Which of 11 crystals that contain lead reaches a band gap of 1.3 eV, within 0.1 eV? To answer this, the band gap is computed with PBE in VASP 6.6.1 for one candidate at a time.

The table below lists the formation energy of each candidate, as known from earlier calculations.

```
candidate          formation energy (eV/atom)
HfMoPbO6 (F-43m)                      -2.2742
BaPbS2O8 (Pmc2_1)                     -1.8613
Sr3PbO (Pm-3m)                        -1.4570
Pb2SeS (Pmm2)                         -0.5460
BaPbSO (R3m)                          -1.4881
Ge6SnPb (Pm)                           0.1171
HfNb2Pb3O9 (Cmmm)                     -2.1856
Pb4Te2SeS (Pm)                        -0.4548
Li4Au2SnPb (R3m)                      -0.4735
HfTiPb2O6 (I4mm)                      -2.4430
CdPbAs2 (P-4m2)                        0.0193
```

For crystals that contain lead, a higher formation energy has mostly been found together with a smaller band gap in earlier results. The search uses this to decide which candidate to calculate next. For HfNb2Pb3O9, the first crystal calculated, the band gap is 0.0 eV. This is too low, so the next candidate should have a lower formation energy. The choice is HfTiPb2O6, whose formation energy is -2.4430 eV/atom, and it gives 2.3 eV. The linear estimate from the last two results is a formation energy of about -2.3311 eV/atom. Among those left, HfMoPbO6 lies closest (-2.2742 eV/atom) and gives 1.3 eV. Since the result lies within the tolerance around the target of 1.3 eV, this crystal is the one sought, and the search is complete.